Target: a mean nearest-neighbour distance of 2.185 Å within 0.001 Å for Ba2ZrTiO6 (Fm-3m). Variable: strain along [111] under uniaxial stress. Calculations: PBE, VASP. Runs can be made only at -1.5, -1, -0.5 and 0 %.

Starting at 0 %: 2.197 Å. The value is too high. Given that stretching a crystal usually moves its atoms apart, the appropriate next setting is -1 %. The run with -1 % gives 2.189 Å.

The last two runs, joined by a straight line, put the target near -1.50 %. Run at -1.5 %, the closest available: 2.185 Å. That meets the target of 2.185 Å within the tolerance, so no further run is needed.